# Identification of a crystal of prescribed band gap among crystals that contain rubidium

Which of 13 crystals that contain rubidium has a band gap of 0.78 eV, within 0.10 eV? The band gap is calculated with LDA in SIESTA, one candidate at a time.

Values of the volume per atom are available for all candidates from earlier calculations. They are set out in the following table.

```json
[
  {"candidate": "RbHf2AlSO5", "structure": "Pmmm", "volume per atom (Å³)": 15.6},
  {"candidate": "Cs2RbTaSe8", "structure": "I-42m", "volume per atom (Å³)": 30.8},
  {"candidate": "Cs2RbTaO8", "structure": "I-42m", "volume per atom (Å³)": 16.7},
  {"candidate": "RbH", "structure": "rock salt", "volume per atom (Å³)": 24.5},
  {"candidate": "RbMgHBr2", "structure": "Pmmm", "volume per atom (Å³)": 23.1},
  {"candidate": "RbInTe2", "structure": "I4/mcm", "volume per atom (Å³)": 33.6},
  {"candidate": "RbMnTe2", "structure": "I-4m2", "volume per atom (Å³)": 31.4},
  {"candidate": "Rb3AuGe4", "structure": "Pmmn", "volume per atom (Å³)": 30.6},
  {"candidate": "RbMg2AsSe", "structure": "I-4m2", "volume per atom (Å³)": 31.1},
  {"candidate": "RbBaInP2", "structure": "P-4m2", "volume per atom (Å³)": 37.3},
  {"candidate": "RbYS2", "structure": "R-3m", "volume per atom (Å³)": 25.6},
  {"candidate": "Rb2TeBr3Cl3", "structure": "Fmm2", "volume per atom (Å³)": 29.2},
  {"candidate": "Rb2SrSnIBr5", "structure": "Pmmm", "volume per atom (Å³)": 39.0}
]
```

Among crystals that contain rubidium, those with a larger volume per atom have mostly been found to have a smaller band gap. The choice is guided accordingly.

The first crystal calculated is RbYS2, with a band gap of 1.96 eV. The value exceeds the target. Next, RbMnTe2 is chosen for its larger volume per atom (31.4 Å³), and 0.00 eV is obtained. By a straight line through the last two points, the target lies near a volume per atom of 29.1 Å³. Rb2TeBr3Cl3, with 29.2 Å³, comes closest and gives 1.59 eV. A straight line through the last two results puts the target at a volume per atom of about 30.3 Å³. Of the candidates left, Rb3AuGe4 comes nearest, at 30.6 Å³. It gives 0.80 eV. The search is ended here, since this crystal is the one sought. It was found after four runs.